Target density within a group of crystals that contain silicon

Among 13 crystals that contain silicon, which one has a density of 6.2 g/cm³, within 0.2 g/cm³? PET-OMat-S calculations in UPET 0.3.1 are run for one candidate at a time.

For every candidate, the mean atomic mass is already known. It is listed below.

| candidate | structure | mean atomic mass (u) |
|---|---|---|
| ScTaRu2Si2 | Pmn2_1 | 80.70 |
| Mg2SiGeO6 | Cm | 24.53 |
| NbMoSi2 | R-3m | 61.26 |
| Hf3NbSi8 | C222 | 71.09 |
| SrMn2Si2 | P4mm | 50.73 |
| Si4PbC5 | P3m1 | 37.96 |
| MgSiN2 | Ima2 | 20.10 |
| Si6GeC5 | Pm | 25.10 |
| TaNb2PdSi4 | Pm | 73.19 |
| SiSnC2 | I-42d | 42.70 |
| MgCo6Si5Ge | P-6m2 | 45.46 |
| SiSn | Pnnm | 73.40 |
| Co2SiO4 | spinel | 29.99 |

For crystals that contain silicon, mean atomic mass and density mostly rise together: a higher mean atomic mass, a higher density. This guides which candidate comes next.

Run 1 is TaNb2PdSi4. Its density comes out as 7.8 g/cm³.

This is too high. The next candidate is SrMn2Si2, whose mean atomic mass is lower, at 50.73 u. It gives 3.7 g/cm³.

Linear estimate: a mean atomic mass of about 64.43 u. Nearest remaining candidate: NbMoSi2, with 61.26 u. Result: 6.2 g/cm³.

This crystal meets the target. Done.